We search for the biaxial strain in the (111) plane that brings the mean nearest-neighbour distance of Si (diamond) to 2.3281 Å within 0.0020 Å, using PBE in CP2K. Runs are available at -2.4, -1.2, 0, +1.2 and +2.4 % and at no other setting.

The first run, at 0 %, gives 2.3658 Å. The value so far is too high. Since stretching a crystal usually moves its atoms apart, the search moves to -1.2 %, which gives 2.3467 Å. The linear estimate from the last two runs points to about -2.4 %, so we run at -2.4 %, the closest available setting. It yields 2.3284 Å. That meets the target of 2.3281 Å within the tolerance, and the search stops after three runs.